The task is to find, among 9 crystals that contain antimony, a crystal whose basal-plane phonon-limited resistivity at 300 K is 23.26 μΩ cm to within 0.60 μΩ cm. Each candidate is calculated separately using the unnamed code with r2SCAN.

Earlier calculations already provide the Fermi velocity of each candidate. I list these values here.

```
candidate  structure  mean Fermi velocity (×10⁵ m/s)
Al2SbP          R-3m                           8.929
NiAuSnSb        P3m1                           7.348
SnSb            I4mm                          13.158
MoSb         WC type                           5.607
Mo2SbP         P-6m2                           4.985
InCu2Sb        P-6m2                          10.193
Mo2SbAs        P-6m2                           5.120
InAu2Sb        P-6m2                           9.660
Cu2SnSb        P-6m2                           8.736
```

Earlier results for crystals that contain antimony show that those with a higher Fermi velocity mostly have a lower basal-plane phonon-limited resistivity at 300 K, and I used this to guide my choice.

The first candidate is NiAuSnSb, with a basal-plane phonon-limited resistivity at 300 K of 10.86 μΩ cm. Since the result is too low, I moved to Mo2SbP, whose Fermi velocity is lower at 4.985 ×10⁵ m/s. The result is 28.31 μΩ cm. Drawing a straight line through the two latest results suggests a Fermi velocity of roughly 5.669 ×10⁵ m/s. The closest remaining crystal is MoSb, at 5.607 ×10⁵ m/s, which yields 23.59 μΩ cm. This crystal meets the target of 23.26 μΩ cm, and I stopped the search here.